Identification of a crystal with a target elastic constant C12 among crystals of space group P-3m1

The aim was to find which of 8 crystals of space group P-3m1 has an elastic constant C12 of 31 GPa to within 2 GPa. Candidates were calculated one after another with GPAW at the LDA level.

Earlier calculations provide the formation energy for every candidate. These values are given below.

```
candidate  formation energy (eV/atom)
Be2CuAs2                       0.0566
Mg2SnS3                       −1.1876
BaMg2As2                      −0.9748
TaMoC2                        −0.1306
Ba2SnS3                       −1.6099
CdPb2Se3                      −0.4946
BaMg2Bi2                      −0.6823
BaMg2Sb2                      −0.8087
```

Candidates were selected with the help of earlier results for crystals of space group P-3m1, which show that a higher formation energy mostly coincides with a higher elastic constant C12. A value of 46 GPa was obtained for the first candidate, Mg2SnS3. Since the value exceeded the target, Ba2SnS3, with a lower formation energy of −1.6099 eV/atom, was calculated next, yielding 31 GPa. Agreement within the tolerance was thereby obtained, and the search among the crystals was ended after two runs.